## Volume per atom search among crystals of space group R3c

Goal: a volume per atom of 11.154 Å³, within 0.500 Å³, among 14 crystals of space group R3c. Method MACE-MPA-0, program MACE, one crystal per run. Table of candidates with mean atomic mass, known in advance:

```json
[
  {"candidate": "ScAlO3", "mean atomic mass (u)": 24},
  {"candidate": "AlInO3", "mean atomic mass (u)": 38},
  {"candidate": "ZnSiO3", "mean atomic mass (u)": 28},
  {"candidate": "TaAgO3", "mean atomic mass (u)": 67},
  {"candidate": "TiFeO3", "mean atomic mass (u)": 30},
  {"candidate": "LiBiO3", "mean atomic mass (u)": 53},
  {"candidate": "InBiC3N6", "mean atomic mass (u)": 40},
  {"candidate": "LuScO3", "mean atomic mass (u)": 54},
  {"candidate": "AlInSe3", "mean atomic mass (u)": 76},
  {"candidate": "Li3BiS3", "mean atomic mass (u)": 47},
  {"candidate": "ScInO3", "mean atomic mass (u)": 42},
  {"candidate": "ZnSiS3", "mean atomic mass (u)": 38},
  {"candidate": "Ag3AsS3", "mean atomic mass (u)": 71},
  {"candidate": "VInO3", "mean atomic mass (u)": 43}
]
```

For crystals of space group R3c, earlier results give a trend: where the mean atomic mass is higher, the volume per atom is mostly larger. The choice of candidates follows this. First candidate: LuScO3. Volume per atom: 12.709 Å³. Above target. The next candidate, LiBiO3, has a lower mean atomic mass of 53 u and returns 12.108 Å³. Above target, so lower mean atomic mass next: Li3BiS3, mean atomic mass 47 u, gives 20.499 Å³. Li3BiS3 moved the result away from the target, against the rule of thumb. Mean atomic mass does not decide alone. Search continues. Since the value is too high, the next candidate should have a lower mean atomic mass. I take ZnSiO3 (28 u), which yields 8.731 Å³. Linear estimate: mean atomic mass about 32 u. Closest remaining candidate TiFeO3 (30 u): 11.033 Å³. Accepted as the crystal looked for. Total: five runs.